Searching crystals of space group R-3m that contain nitrogen for a wanted maximum zone-centre phonon frequency without LO shift

Which of these 10 crystals of space group R-3m that contain nitrogen has a maximum zone-centre phonon frequency without LO shift of 577.71 cm⁻¹, within 10.00 cm⁻¹? We calculate the maximum zone-centre phonon frequency without LO shift for one candidate at a time, using PET-MAD-S 1.6 in UPET 0.3.1.

The table below lists the mean nearest-neighbour distance for each candidate, taken from earlier calculations.

\begin{tabular}{lr}
\hline
candidate & mean nearest-neighbour distance (Å) \\
\hline
Sc4AlN5 & 2.1888 \\
Zr2Hf3N5 & 2.2632 \\
Pb2BrN & 2.7677 \\
AlRuN2 & 2.0476 \\
Zr2Nb2C3N & 2.2603 \\
SiGe5N8 & 1.9004 \\
Zr2Nb3N5 & 2.2336 \\
Ti3Nb2N5 & 2.1449 \\
Pb2NCl & 2.7332 \\
GaIn4N5 & 2.2718 \\
\hline
\end{tabular}

To choose well, we use what earlier results show for crystals of space group R-3m that contain nitrogen, namely that a larger mean nearest-neighbour distance mostly comes with a lower maximum zone-centre phonon frequency without LO shift.

1. The first candidate is Zr2Hf3N5, which gives 510.95 cm⁻¹.
2. We are below the target, which points to a smaller mean nearest-neighbour distance. The next candidate is Ti3Nb2N5, with a mean nearest-neighbour distance of 2.1449 Å, and it gives 572.00 cm⁻¹.

So this is the crystal we were looking for, and the search stops here after two runs.